The question is which isotropic strain gives RbCl (rock salt) a shortest interatomic distance of 3.35 Å, with a tolerance of 0.01 Å. Runs with PBE in the unnamed plane-wave code settle it. Our calculations admit no settings other than -5.71, -0.84, -0.58 and 0 %.

The search opens with a run at −0.58 %. It yields 3.33 Å. The value so far is too low. Since stretching the lattice lengthens the bonds, the next run moves to 0 %, which gives 3.35 Å. This meets the target 3.35 Å within the tolerance and ends the search after two runs.